Here we search for the biaxial strain in the (001) plane that brings the density of Ti2Ta3NbC6 (Pm) to 10.14 g/cm³ within 0.02 g/cm³, using PBE in VASP. Keep in mind that runs are possible only at 0, +0.75, +1.5 and +2.25 %.

At +0.75 %, the starting point, the result is 10.08 g/cm³.

The current value is too low, and since stretching a crystal usually lowers its density, we choose 0 % for the next run. It yields 10.19 g/cm³. Neither 0 % nor +0.75 % comes within the tolerance, although the target of 10.14 g/cm³ lies between their results. The closest is 0 %, with 10.19 g/cm³. A straight line between the two results reaches 10.14 g/cm³ at about +0.34 %.